Our task is to find, among 9 crystals that contain hafnium, a crystal with a minimum direct gap of 3.80 eV, within 0.10 eV. Each candidate is calculated in turn with revPBE, using the unnamed code.

From earlier calculations we already know the mean nearest-neighbour distance of each candidate, as listed in the following table.

| candidate | mean nearest-neighbour distance (Å) |
|---|---|
| KLaHf2O6 (P4/mmm) | 2.24 |
| HfO2 (P4_2/nmc) | 2.07 |
| HfGe5N8 (Pm) | 1.88 |
| KLaHf2S6 (P4/mmm) | 2.69 |
| HfO2 (Pbca) | 2.12 |
| Zr3HfO8 (P-4m2) | 2.08 |
| HfO2 (fluorite) | 2.22 |
| HfO2 (rutile) | 2.11 |
| Zr3HfS8 (P-4m2) | 2.56 |

For crystals that contain hafnium, earlier results suggest that the mean nearest-neighbour distance and the minimum direct gap tend to move in opposite directions: a larger mean nearest-neighbour distance mostly comes with a smaller minimum direct gap. This helps us choose among the candidates. For the first candidate, HfO2 (rutile), the minimum direct gap comes to 3.93 eV. As the last result is too high, we pick HfO2 (Pbca), whose mean nearest-neighbour distance of 2.12 Å is larger, and find 4.04 eV. Contrary to the rule of thumb, HfO2 (Pbca) took us further from the target, which shows that the mean nearest-neighbour distance does not decide everything. The search goes on. Since the result is too high, KLaHf2O6 comes next. Its mean nearest-neighbour distance of 2.24 Å is larger. The calculation gives 3.54 eV. If we draw a straight line through the last two results, the target falls at a mean nearest-neighbour distance of roughly 2.18 Å. The closest remaining candidate is HfO2 (fluorite), at 2.22 Å, which yields 3.79 eV. With this result inside the tolerance, we have found the crystal we were looking for.